## Screening molybdenum-doped crystals that contain carbon by substitution energy

This section describes a search over 12 molybdenum-doped crystals that contain carbon. The target is a substitution energy of 1.476 eV, with a tolerance of 0.090 eV, and each substitution energy is computed with PBEsol in the unnamed plane-wave code, one candidate at a time.

Earlier calculations provide the distance to the site's neighbours of every candidate, as summarized in the following table.

```
candidate  crystal structure                                                               defect  mean distance to neighbours (Å)
W2C                    P-31m                                           Mo-doped, cell of 27 atoms                           2.1030
Zr2NbC2N               P-3m1                                           Mo-doped, cell of 24 atoms                           2.2418
TaVC2                   R-3m                                           Mo-doped, cell of 28 atoms                           2.1917
Zr5C3N2                 R-3m                                           Mo-doped, cell of 30 atoms                           2.2676
Zr3HfC4                 Cmmm  Mo-doped, −2.4% biaxial strain in the (110) plane, cell of 32 atoms                           2.2400
HfTaCN                    Cm                                           Mo-doped, cell of 24 atoms                           2.1976
Al2Fe6C               P4/mmm                                           Mo-doped, cell of 36 atoms                           2.0137
Ta2Nb2C3                 R3m                                           Mo-doped, cell of 28 atoms                           2.0844
TiCrC2                  R-3m                                           Mo-doped, cell of 28 atoms                           2.1038
Zr3NbC2N2               R-3m                                           Mo-doped, cell of 32 atoms                           2.2322
Nb2W2CN3                  Pm                                           Mo-doped, cell of 24 atoms                           2.2026
HfTaNbC3                I4mm                                           Mo-doped, cell of 30 atoms                           2.2466
```

To choose among the candidates, we relied on a trend seen in earlier results for molybdenum-doped crystals that contain carbon: a larger distance to the site's neighbours mostly comes with a higher substitution energy.

First we calculate Mo-doped TiCrC2 and obtain −0.187 eV. Too low, so we move to a larger distance to the site's neighbours. The candidate Mo-doped Zr2NbC2N has 2.2418 Å and gives 1.261 eV. The next candidate is chosen with a straight line through the last two results, which meets the target at a distance to the site's neighbours of about 2.2623 Å. This is closest to Mo-doped Zr5C3N2 (2.2676 Å), which gives 2.652 eV. A straight-line estimate through the latest two results gives a distance to the site's neighbours of about 2.2458 Å. Of the candidates not yet calculated, Mo-doped HfTaNbC3 lies nearest, at 2.2466 Å, and yields 1.434 eV. This crystal is the one the search was after. Finding it took four runs in total.